### Searching crystals that contain gallium for a target mean nearest-neighbour distance

One at a time, candidates from 17 crystals that contain gallium are calculated with PBEsol in VASP until one shows a mean nearest-neighbour distance of 2.507 Å, within 0.030 Å. The candidates and their known mean atomic masses are as follows.

```
candidate      structure  mean atomic mass (u)
Al3GaAsP3             Cm                 39.81
Ga3In3Sb2P4           Cm                 76.75
YGa2InO6             R32                 43.92
LiGaCo2O4           C2/m                 32.32
K3GaO3              C2/m                 33.57
GaCoCuSb          Pmc2_1                 78.49
GaFeAs2O6             R3                 37.14
Al4GaSbAs4           R3m                 59.91
Al3Ga2InAs2P4         Cm                 50.75
GaIn2SbP2           Imm2                 80.51
GaCo4Ni3          P4/mmm                 60.19
Mg2GaAgSe2S2      Pmn2_1                 56.03
GaInSbAs            Ima2                 95.31
GaCuSi2O6           C2/c                 28.54
Ga2Cu2Te3S            C2                 85.17
Ga2BiSe4          P4/nnc                 94.90
GaAlN2            Pmc2_1                 31.18
```

Since earlier results for crystals that contain gallium mostly pair a higher mean atomic mass with a larger mean nearest-neighbour distance, the candidates are chosen accordingly.

The search starts with GaCo4Ni3, which gives 2.442 Å. To raise the value, a crystal with a higher mean atomic mass is needed. Ga3In3Sb2P4, with 76.75 u, gives 2.453 Å. The result is too low. The next candidate therefore has a higher mean atomic mass: GaIn2SbP2, at 80.51 u, which gives 2.468 Å. Since the value is too low, Ga2BiSe4 is chosen next for its higher mean atomic mass of 94.90 u. It yields 2.501 Å. After four runs, Ga2BiSe4 is found to meet the target, with 2.501 Å.